**Which of the films that contain zirconium has the wanted electron affinity?**

Our goal is an electron affinity of 3.2 eV, within 0.1 eV, among 10 films that contain zirconium. We compute the electron affinity of one candidate after another with HSE06 in VASP. The calculations start from crystal structures that PBEsol has already relaxed. Earlier calculations give the band gap of each candidate:

| candidate | crystal structure | film | band gap (eV) |
|---|---|---|---|
| ZrTiO4(001) | P2/c | 12.7 Å | 3.8 |
| Zr3Se2O4(001) | – | 8 Å, Se at the surface | 1.6 |
| ZrHfSe4(100) | I-4m2 | 5.3 Å | 1.6 |
| ThZrAg2P2O2(100) | – | 8 Å, Zr at the surface | 0.7 |
| ZrO2(100) | P4_2/mnm | 9.7 Å | 5.7 |
| ZrTiS4(010) | P2_1/m | 5.5 Å | 1.3 |
| ZrSe2(100) | P2_1/c | 6.4 Å | 0.5 |
| ZrGeTe(100) | P4/nmm | 11.6 Å | 0.2 |
| ZrGeO4(001) | I4_1/a | 10.5 Å | 5.7 |
| Zr5Ti5Se2O18(100) | – | 10 Å, Se at the surface | 3.5 |

Earlier results for films that contain zirconium show that those with a larger band gap mostly have a smaller electron affinity. We use this to guide the choice.

1. The first candidate is ZrHfSe4(100). It gives 4.8 eV.
2. Since the value lies above the target, we move to a larger band gap and take ZrGeO4(001), at 5.7 eV. It yields 3.0 eV.
3. We need a higher value, so we choose ZrTiO4(001), with a smaller band gap of 3.8 eV. Its result is 3.3 eV.

So this is the crystal we want. The search takes three runs in total.